In this part I wanted to find out at which biaxial strain in the (0001) plane the maximum zone-centre phonon frequency without LO shift of ScGaO3 (R32) reaches 613.7 cm⁻¹, within 3.0 cm⁻¹. To answer this I ran calculations with SevenNet-l3i5 in SevenNet 0.13.0. The settings available to me were -2.4, -1.2, 0, +1.2 and +2.4 %, and no others.

I started at +2.4 % and got 601.8 cm⁻¹.

The starting setting was already at the limit of the range, and the value was too low, so only one direction was left to search. The run with 0 % gave 630.0 cm⁻¹.

A straight line through the last two runs reaches the target at about +1.4 %. The nearest setting I could use was +1.2 %, and it gave 615.8 cm⁻¹.

Because this result is within the tolerance of the target, I did not need any further runs.

The table below lists all of my runs in the order I made them.

\begin{tabular}{lr}
\hline
strain (\%) & max. phonon at Γ, no LO shift (cm⁻¹) \\
\hline
2.4 & 601.8 \\
0 & 630.0 \\
1.2 & 615.8 \\
\hline
\end{tabular}